**Elastic constant C13 of PbTiO3 (P4mm) as a function of strain along [001] under uniaxial stress**

The aim is to find the strain along [001] under uniaxial stress at which the elastic constant C13 of PbTiO3 (P4mm) reaches 74.9 GPa, within 0.4 GPa. Calculations with PBEsol in Quantum ESPRESSO are used to answer this. Runs can be carried out at -4.5, -3, -1.5 and 0 %, and at no other settings.

A first calculation is made at -3 % and gives 77.5 GPa. The value is too high. Since one run alone does not indicate the direction, a second calculation follows at -4.5 %, yielding 80.9 GPa. According to a linear estimate from the last two runs, the target lies at about -1.9 %. A run at the nearest available setting, -1.5 %, gives 74.9 GPa. Since the target of 74.9 GPa is met within the tolerance, the search stops here.